**Tuning the density of states near the Fermi level of ReSnSe2S2 (P3m1) by biaxial strain in the (0001) plane**

The goal is a density of states near the Fermi level of 0.50 states/eV per atom for ReSnSe2S2 (P3m1), within 0.01 states/eV per atom. We vary the biaxial strain in the (0001) plane and calculate with PBE+D3(BJ) in VASP. Calculations are available only at -3, -2, -1 and 0 %.

The first run, at 0 %, gives 0.47 states/eV per atom. The search began at an end of the available settings. That result falls short of the target. The next candidate is −2 %, on the only side left. It yields 0.57 states/eV per atom. A straight line through the last two runs reaches the target at about −0.6 %. The nearest available setting is −1 %. It gives 0.50 states/eV per atom. It matches the target of 0.50 states/eV per atom within the tolerance. No further runs are needed.